### CdS (zinc blende): finding the share of Cd replaced by Zn that gives a chosen density

Goal: find the share of Cd replaced by Zn at which CdS (zinc blende) has a density of 4.630 g/cm³ (±0.030 g/cm³). All runs used PBEsol in GPAW. Runs are only available at 0, 25, 50, 75 and 100 %.

I started at 25 % and got 4.760 g/cm³. That is too high, and one run doesn't tell which way to go, so I tried 75 %: 4.427 g/cm³. Drawing a straight line through the last two results gives about 45 %. At 50 %, the closest setting, the result is 4.613 g/cm³. That is within the tolerance, so the search stops here.

Every run above is in the table below, in the order it was made.

| share replaced (%) | density (g/cm³) |
|---|---|
| 25 | 4.760 |
| 75 | 4.427 |
| 50 | 4.613 |